Among 11 crystals of space group R-3m I want to find one with a longitudinal speed of sound of 5.02 km/s, within 0.20 km/s. The longitudinal speed of sound is computed with MACE-MPA-0 in MACE 0.3.16 for one candidate after another.

Each candidate comes with a known mean atomic mass, given in this table.

```
candidate,mean atomic mass (u)
Al2PN,24.74
InAuS2,93.98
Sn5Te2Se3,108.57
Zr7Co6,76.32
CoNiCu2,61.18
Zr2Ti2CN3,41.53
NaAg7O4,70.17
Co2Cu3,61.70
B6Sb,26.66
Hf8B3NO4,96.15
Zn2PdPtO4,62.03
```

Among crystals of space group R-3m, a higher mean atomic mass has mostly gone with a lower longitudinal speed of sound in earlier results, so I let that steer the search.

To begin, I calculate InAuS2 and obtain a longitudinal speed of sound of 3.68 km/s.

Too low, then. I move to Zr7Co6, whose mean atomic mass is lower at 76.32 u, and get 4.98 km/s.

That meets the target 5.02 km/s within the tolerance, so the search ends with this crystal.